Using Quantum ESPRESSO with PBEsol, several runs were made to find the biaxial strain in the (0001) plane at which Fe3Ni4Pt (R-3m) has a maximum atomic spin moment of 2.687 μB, allowing a difference of 0.006 μB. It should be kept in mind that runs are possible only at 0, +0.75, +1.5 and +2.25 %.

A first run is made at +2.25 %, and it gives 2.704 μB.

Since the first result was too high and it came from the setting at the very end of the range, the search had to move in the only direction left. This led to +1.5 %, which gave 2.675 μB. Between +1.5 % and +2.25 % there are no further settings to try, and the target of 2.687 μB lies between their results without either being within the tolerance. The closest result is 2.675 μB, obtained with +1.5 %. A straight line between the two points crosses the target at about +1.81 %.